The aim is to find, among 9 crystals of space group I-4, one with a band gap of 3.312 eV, within 0.080 eV. Candidates are calculated one after another with r2SCAN in VASP 6.6.1. The structures were relaxed with a different method, PBEsol, before these calculations.

The mean atomic mass is already known for every candidate:

| candidate | mean atomic mass (u) |
|---|---|
| CuAuRe2O8 | 63.41 |
| AlPS4 | 31.03 |
| HfTiGe2O8 | 41.63 |
| LiGePO4 | 24.93 |
| AlBiO4 | 49.99 |
| Si4PbC5 | 37.96 |
| BaSrTiSnO6 | 48.75 |
| Al2CuAgSe4 | 67.66 |
| LiH2N | 5.74 |

In crystals of space group I-4, as earlier results show, the band gap mostly falls as the mean atomic mass rises: a higher mean atomic mass goes with a smaller band gap. This guides the search.

Al2CuAgSe4 is calculated first. The result is 1.468 eV. Too low. The search moves to a lower mean atomic mass and takes AlPS4 (31.03 u). Its result is 2.558 eV. The result is below the target. A crystal with a lower mean atomic mass is next, LiGePO4 at 24.93 u, and it gives 3.294 eV. The result meets the target value 3.312 eV. This crystal is the one sought, found after three runs.